Electron affinity screening across sheets that contain selenium

This section searches 13 sheets that contain selenium for one with an electron affinity of 3.069 eV to within 0.070 eV, calculating the electron affinity of each candidate in turn with HSE06@PBE in GPAW 26.7.0. Structures: relaxed with rev-vdW-DF2 prior to the calculations reported here. For each candidate, the band gap from earlier calculations is as follows.

```json
[
  {"candidate": "GeSnSe2", "form": "4 layers", "band gap (eV)": 1.0},
  {"candidate": "Ge4TeSe3", "form": "single layer", "band gap (eV)": 1.3},
  {"candidate": "PtSn3Se8", "form": "2 layers", "band gap (eV)": 1.3},
  {"candidate": "MoSe2", "form": "2 layers", "band gap (eV)": 1.7},
  {"candidate": "Ge6Sn2Se5S3", "form": "single layer", "band gap (eV)": 1.5},
  {"candidate": "Ge4Se3S", "form": "single layer", "band gap (eV)": 1.7},
  {"candidate": "WSe2", "form": "single layer", "band gap (eV)": 2.2},
  {"candidate": "WMoTe3Se", "form": "2 layers", "band gap (eV)": 1.4},
  {"candidate": "ZrSeS", "form": "3 layers", "band gap (eV)": 1.5},
  {"candidate": "Ge2Sb2Se5", "form": "single layer", "band gap (eV)": 0.9},
  {"candidate": "PdSeO3", "form": "2 layers", "band gap (eV)": 2.5},
  {"candidate": "PtSnP2Se6", "form": "2 layers", "band gap (eV)": 1.3},
  {"candidate": "SnAsSe3", "form": "2 layers", "band gap (eV)": 0.8}
]
```

For sheets that contain selenium, earlier results indicate that the electron affinity is mostly smaller when the band gap is larger. This is used to select candidates.

1. Starting with MoSe2 gives 3.594 eV.
2. This is too high, so a crystal with a larger band gap is next: WSe2, with a band gap of 2.2 eV. It gives 3.096 eV.

This meets the target within the tolerance, and the search among the crystals ends here.